Searching among films that contain arsenic for a crystal with a chosen work function

Calculations at the PBE level in the unnamed plane-wave code are used here to find, one by one, which of 15 films that contain arsenic has a work function of 3.9 eV, within 0.1 eV. Earlier calculations already provide mean nearest-neighbour distance for all candidates, summarised in this table.

| candidate | crystal structure | film | mean nearest-neighbour distance (Å) |
|---|---|---|---|
| In4Sb2AsP(11-20) | – | 8 Å, As at the surface | 2.797 |
| PtAs2(10-11) | P-3m1 | 10.5 Å | 2.498 |
| SrPtAs(11-20) | P6_3/mmc | 6.4 Å | 2.691 |
| GaNi2As(010) | Pmn2_1 | 10.9 Å | 2.372 |
| FeMoAs2(100) | Pmn2_1 | 10.0 Å | 2.421 |
| Mg2Sn2As3(11-20) | R3m | 10.1 Å | 2.655 |
| CsVAs2Te7(100) | C2 | 15.9 Å | 2.729 |
| Mn4Al2SbAs(100) | – | 10 Å, As at the surface | 2.540 |
| LaAs(110) | rock salt | 19.7 Å | 3.037 |
| Ta2AsP(100) | Imm2 | 10.1 Å | 2.508 |
| GaIn4Bi3As2(100) | I-4m2 | 9.2 Å | 2.762 |
| CoNiAs2(11-20) | P-3m1 | 5.4 Å | 2.302 |
| In3As2N(110) | – | 13 Å, N at the surface | 2.432 |
| CuAsS(010) | Pnma | 3.8 Å | 2.227 |
| Bi2As(11-20) | – | 14 Å, As at the surface | 2.739 |

Guiding the choice is a rule from earlier results for films that contain arsenic: as mean nearest-neighbour distance rises, work function mostly falls.

The search begins with CsVAs2Te7(100), which gives 4.6 eV.

Since the result is above the target, LaAs(110) is chosen next for its larger mean nearest-neighbour distance of 3.037 Å. Its result is 3.4 eV.

Too low. Next is In4Sb2AsP(11-20), whose mean nearest-neighbour distance of 2.797 Å is smaller, with a result of 4.5 eV.

With three runs completed, the search comes to an end without finding the wanted crystal. Both the results and the rule behind the search point to a mean nearest-neighbour distance between 2.797 Å and 3.037 Å. Among the candidates not yet computed, none has a value in that interval. The best result remains LaAs(110)'s, with 3.4 eV.